Which strain along [11-20] under uniaxial stress brings the minimum direct gap of Mg5Zn2O7 (R-3m) to 2.840 eV within 0.010 eV? Runs with PBEsol in VASP answer this. Calculations exist for 0, +1.5, +3 and +4.5 % and for no other settings.

At 0 %, the first run gives 3.009 eV. The first run used an end setting and gave a value that was too high. Only settings on one side remain. The next is +1.5 %, which gives 2.926 eV. The linear estimate is about +3.1 %. We use +3 %, the nearest setting, and obtain 2.844 eV. This is within the tolerance, so the search ends.

The runs appear below in the order in which they were done.

```
strain (%)  minimum direct gap (eV)
0                             3.009
1.5                           2.926
3                             2.844
```